Here the question was which of 14 crystals of space group P-4m2 reaches an elastic constant C11 of 126.16 GPa, to within 10.00 GPa. The candidates were done one after another with PET-OMat-S in UPET 0.3.1. The table below lists the mean nearest-neighbour distance for each candidate, as known from earlier calculations.

| candidate | mean nearest-neighbour distance (Å) |
|---|---|
| LiLa2NiSb4 | 2.925 |
| GaInSb2 | 2.754 |
| Zr3WO8 | 2.116 |
| CaCdO2 | 2.247 |
| B2PN | 1.741 |
| Si3Sn | 2.452 |
| CrFeN2 | 1.856 |
| GePb4C3 | 2.401 |
| TiAl2GaAs4 | 2.491 |
| SnC3 | 1.806 |
| Hf2SiGeSe2 | 2.713 |
| Mn4Co2SiGe | 2.451 |
| GaAlSb2 | 2.695 |
| NaCuHgTe2 | 2.864 |

Among crystals of space group P-4m2, a larger mean nearest-neighbour distance has mostly gone with a lower elastic constant C11 in earlier results. I used that to guide the choice. Starting with GaAlSb2, the calculated elastic constant C11 is 92.33 GPa. Since the value falls short, the next candidate is TiAl2GaAs4, whose mean nearest-neighbour distance of 2.491 Å is smaller. The result is 103.09 GPa. The last two results, joined by a straight line, reach the target at a mean nearest-neighbour distance near 2.054 Å. Zr3WO8 is the nearest remaining candidate, at 2.116 Å, and comes out at 371.90 GPa. A linear estimate from the last two runs gives a mean nearest-neighbour distance of roughly 2.459 Å. The nearest crystal still available is Si3Sn (2.452 Å), with a result of 132.23 GPa. That is close enough to 126.16 GPa, so the search stops with this crystal.